## Exercise: finding a target degree of spin polarisation near the Fermi level among crystals of space group P2/m

Which of 10 crystals of space group P2/m has a degree of spin polarisation near the Fermi level of 62 %, to within 3 %? The degree of spin polarisation near the Fermi level is calculated for one candidate at a time, with PBE in the unnamed code.

Each candidate is listed below together with its mean atomic mass, which is known in advance.

```json
[
  {"candidate": "CoCu", "mean atomic mass (u)": 61.24},
  {"candidate": "Mn3FeSb4", "mean atomic mass (u)": 88.46},
  {"candidate": "Fe2NiAu", "mean atomic mass (u)": 91.84},
  {"candidate": "MnFe2Co", "mean atomic mass (u)": 56.39},
  {"candidate": "Co2Cu", "mean atomic mass (u)": 60.47},
  {"candidate": "MnFe2Ni", "mean atomic mass (u)": 56.33},
  {"candidate": "NaFe2S4", "mean atomic mass (u)": 37.56},
  {"candidate": "NaCr2S4", "mean atomic mass (u)": 36.46},
  {"candidate": "Fe2NiPt", "mean atomic mass (u)": 91.37},
  {"candidate": "LiCo2O4", "mean atomic mass (u)": 26.97}
]
```

To guide the choice, we rely on earlier results for crystals of space group P2/m: where the mean atomic mass is higher, the degree of spin polarisation near the Fermi level is mostly lower. For NaCr2S4, the first candidate, the calculated degree of spin polarisation near the Fermi level is 98 %. Since the value is too high, we try CoCu, whose mean atomic mass is higher at 61.24 u. The result is 60 %. That is within the tolerance, so the search ends here after two runs.